Matching a desired Young's modulus within a set of crystals of three elements

Which of 15 crystals of three elements has a Young's modulus of 97 GPa, within 10 GPa? We answer this by calculating candidates one by one with PET-OMAD-S in UPET. Earlier calculations provide the mean nearest-neighbour distance of each candidate, and we list these values here.

| candidate | mean nearest-neighbour distance (Å) |
|---|---|
| MgBeSe4 (P2_1/c) | 2.4388 |
| ZnCuSe2 (R3m) | 2.3753 |
| RuOsSi2 (P4/mmm) | 2.5313 |
| Cu8SbAs3 (Amm2) | 2.4705 |
| MgHg2S3 (I-4m2) | 2.4941 |
| Li2GaRh (F-43m) | 2.5593 |
| Hf3CN2 (P2_1/m) | 2.2452 |
| K4HCl3 (Pm-3m) | 3.0812 |
| Mg4TlSb (R-3m) | 2.8466 |
| NbV2Si6 (C222) | 2.4884 |
| YAgO2 (P6_3/mmc) | 2.0926 |
| Rb3NaBr4 (Pm-3m) | 3.3452 |
| TaCu3S4 (P-43m) | 2.3159 |
| Sc4SeN3 (Pm-3m) | 2.3732 |
| ZnBeS2 (R3m) | 2.1501 |

Earlier results for crystals of three elements show that those with a larger mean nearest-neighbour distance mostly have a lower Young's modulus. This guides the choice of the next candidate. A first calculation for ZnBeS2 yields a Young's modulus of 112 GPa. This is too high, so we turn to a crystal with a larger mean nearest-neighbour distance: Hf3CN2, with 2.2452 Å. It gives 409 GPa. With Hf3CN2 the result moved away from the target, so the mean nearest-neighbour distance does not account for everything. Since the result is too high, we move to K4HCl3, whose mean nearest-neighbour distance of 3.0812 Å is larger. Its result is 26 GPa. Following a straight line through the previous two results leads to a mean nearest-neighbour distance of about 2.9262 Å, so the next candidate is Mg4TlSb, at 2.8466 Å. It gives 64 GPa. From a linear estimate based on the last two candidates, a mean nearest-neighbour distance of about 2.6429 Å should meet the target. The nearest remaining crystal is Li2GaRh, with 2.5593 Å, and its result is 98 GPa. That settles the search: this crystal is the one that was looked for.